Task: among 11 crystals of space group C2/m, identify one whose density is 5.1 g/cm³ to within 0.3 g/cm³. The density is obtained with PBE calculations in the unnamed plane-wave code, one crystal at a time. The mean atomic mass, already known for each candidate, is listed below.

\begin{tabular}{lr}
\hline
candidate & mean atomic mass (u) \\
\hline
LiAu7O4 & 121 \\
Cd4Co3 & 89 \\
AlGaO3 & 29 \\
TiZnO3 & 32 \\
GaInP2 & 62 \\
PbBi & 208 \\
RhIr3 & 170 \\
Zn6GeO7 & 41 \\
Sr4VAlO8 & 40 \\
NaAuO2 & 63 \\
Fe4Ni & 56 \\
\hline
\end{tabular}

We are guided by earlier results for crystals of space group C2/m: where the mean atomic mass is higher, the density is mostly higher as well.

The first candidate is Cd4Co3. Its density comes out at 8.7 g/cm³.

Above target, so the next candidate has a lower mean atomic mass. This is Sr4VAlO8, at 40 u, giving 5.0 g/cm³.

This is the crystal we were looking for, so the search ends here.